This section determines, by calculation with PBE in SIESTA, the biaxial strain in the (0001) plane that gives ZrHfTi2N4 (R3m) a density of 7.87 g/cm³ to within 0.02 g/cm³. At settings other than 0, +1, +2 and +3 %, no runs could be done.

At +1 %, the first calculation yields 7.96 g/cm³. It is known that stretching a crystal usually lowers its density. With the current value too high, the search therefore moves to +2 %, where the result is 7.86 g/cm³. This result is close enough to the target of 7.87 g/cm³, so the search stops here, after two runs in total.